For GeO2 (rutile), we search for the strain along [001] under uniaxial stress that gives a volume per atom of 9.318 Å³, within 0.007 Å³, using rigid-ion Morse as implemented in LAMMPS 22 Jul 2025. We compute this quantity only at -3.6, -2.4, -1.2 and 0 %.

The first run, at -1.2 %, gives 9.359 Å³. Because stretching a crystal usually gives it more volume and the present value is too high, we choose -3.6 % as the next setting. It gives 9.268 Å³. A linear estimate from the last two runs puts the target near -2.3 %, so we run at -2.4 %, the closest available setting, and obtain 9.314 Å³. The result meets the tolerance, and no further runs are needed.